We searched 12 single layers for an effective electron mass of 0.36 mₑ within 0.02 mₑ, running LDA (VWN) in FLEUR on one candidate at a time. Structural relaxation had been done separately, with PBE+D3(BJ). Each candidate's band gap, taken from earlier calculations, is given in the table.

| candidate | band gap (eV) |
|---|---|
| WS2 | 1.9 |
| Sb2Te3 | 0.7 |
| Sb2S3 | 0.7 |
| PtS2 | 1.7 |
| SnS2 | 1.4 |
| CaClF | 3.3 |
| MoS2 | 1.8 |
| MgI2 | 3.5 |
| In2TeSe | 1.0 |
| ZrSe2 | 0.3 |
| ZrNCl | 1.9 |
| Bi2TeSe2 | 1.1 |

In earlier results for single layers, the effective electron mass was mostly larger when the band gap was larger. The candidates were chosen with this in mind.

We started with MgI2, which gave 0.39 mₑ.

Since the result was too high, we chose CaClF, with a smaller band gap of 3.3 eV. It gave 0.84 mₑ.

Against the rule, the result for CaClF was further from the target. Factors other than the band gap played a part, and the search went on. Since the result was too high, we chose In2TeSe, with a smaller band gap of 1.0 eV. It gave 0.16 mₑ.

The linear estimate pointed to a band gap of about 1.7 eV. Among the remaining candidates, PtS2 was nearest with 1.7 eV, and it gave 0.37 mₑ.

The target of 0.36 mₑ was met by PtS2, which gave 0.37 mₑ.